This experiment determines, with PBEsol in VASP, the pressure at which AlGa2In3P6 (Pm) has a lattice parameter c within 0.0100 Å of 11.8707 Å. Only the settings 0, 1.5, 3 and 6 GPa are available for the calculations.

First setting: 0 GPa. Result: 12.0122 Å.
At this stage the result is too high, and pressure usually shortens the lattice parameters. Setting 1.5 GPa is therefore run next. It gives 11.9373 Å.
Drawing a straight line through the two latest results puts the target near 2.8 GPa, so the next run is at 3 GPa. It gives 11.8684 Å.
The value is within the tolerance, which ends the search after three runs.

For reference, the complete set of runs is given below in the order of execution.

```
pressure (GPa)    c (Å)
0               12.0122
1.5             11.9373
3               11.8684
```